### AlPO4 (P6_422): locating a target in-plane stress as a function of biaxial strain in the (0001) plane

For AlPO4 (P6_422), the biaxial strain in the (0001) plane yielding an in-plane stress of −1.7 GPa to within 0.3 GPa is sought. r2SCAN calculations with VASP are used for this purpose. No settings other than -2, -1, +1 and +2 % were available for the calculations.

An initial run at +2 % yields 2.4 GPa. +1 % was tried next, because the value so far was too high and more stretching needs more tensile stress. It gave 1.2 GPa.

From a straight line through the two most recent results, the target is expected at about −1.4 %. At −1 %, the nearest available setting, −1.2 GPa is obtained. The last step went in the right direction but not far enough, so −2 % is tried next, giving −2.5 GPa. No setting meets the tolerance. The neighbouring settings −2 % and −1 % give results either side of the target of −1.7 GPa, but neither lies close enough. The nearer is −1 %, with −1.2 GPa, and a straight line between the two results reaches −1.7 GPa at about −1.4 %.

The runs are summarized below in chronological order.

| strain (%) | in-plane stress (GPa) |
|---|---|
| 2 | 2.4 |
| 1 | 1.2 |
| −1 | −1.2 |
| −2 | −2.5 |